Which of 10 crystals that contain aluminium has a formation energy of -2.751 eV/atom, within 0.060 eV/atom? The formation energy is calculated with PBE in VASP 6.6.1, one candidate at a time.

The following table lists the mean nearest-neighbour distance for every candidate, taken from earlier calculations.

| candidate | mean nearest-neighbour distance (Å) |
|---|---|
| Ti4TaAlGa4 (C2/m) | 2.80 |
| AlGaBi4Sb6 (Pm) | 2.87 |
| Al2GaIn2As4P (Cm) | 2.49 |
| AlGaIn2S6 (Cm) | 2.41 |
| ZnAl2Ni (P2_1/m) | 2.47 |
| La2TaAlO7 (Cmmm) | 2.13 |
| Al5Co2Cu3 (P4/mmm) | 2.52 |
| HfAlCu2 (P4mm) | 2.61 |
| Al2AgS4 (I4/mmm) | 2.25 |
| Sc3AlN4 (Pm-3m) | 2.22 |

Among crystals that contain aluminium, a larger mean nearest-neighbour distance has mostly gone with a higher formation energy in earlier results, and the search uses this as a guide.

The search starts with Al5Co2Cu3, which gives -0.354 eV/atom. To lower the result, a crystal with a smaller mean nearest-neighbour distance is taken: La2TaAlO7 (2.13 Å). Its result is -2.781 eV/atom. This crystal meets the target of -2.751 eV/atom within the tolerance and is the one that was looked for.